This example searches 12 crystals that contain strontium for a Debye temperature of 332.8 K, within 4.0 K. Using Quantum ESPRESSO 7.5 with PBEsol, we calculate the candidates one by one. We start from the mean atomic mass, which is known for all candidates. It is listed here:

```
candidate             structure  mean atomic mass (u)
SrHfSe3        cubic perovskite                 100.6
Ba2SrAl3Si3H3                R3                  44.2
SrAg2Ge2                 I4/mmm                  89.7
BaSrHN                       Cm                  60.0
SrMgTe2                    R-3m                  91.8
BaSrGe             half-Heusler                  99.2
Sr2BrN                     R-3m                  67.3
SrAsH                       R3m                  54.5
SrCa2P2                   P-3m1                  45.9
SrSi                       Cmcm                  57.9
SrIn2H2                   P-3m1                  63.9
SrHCl                  P6_3/mmc                  41.4
```

Among crystals that contain strontium, earlier results show a general pattern: where the mean atomic mass is higher, the Debye temperature is mostly lower. This helps guide the search.

The first candidate is SrMgTe2, with a Debye temperature of 228.7 K. As the value falls short of the target, a crystal with a lower mean atomic mass is chosen next. This is SrAsH, at 54.5 u, and the result is 271.7 K. That is too low, so the next candidate should have a lower mean atomic mass: SrHCl, at 41.4 u. It gives 332.9 K. With this result the search ends: this crystal is the one that was looked for.